Using WC in SIESTA, runs at several settings of biaxial strain in the (100) plane are made until the strain normal to the plane of CoNiSi4 (Pmmn) lies within 0.2 % of 1.2 %. At settings other than -3, -1.5, +1.5 and +3 %, no runs are possible.

Starting at −3 %, the result is 2.3 %. Here the value is too high. It is known that a crystal that is stretched in a plane usually gets thinner across it, so −1.5 % is chosen next. The run gives 1.2 %. That result is close enough to the target of 1.2 %, and the search stops after two runs.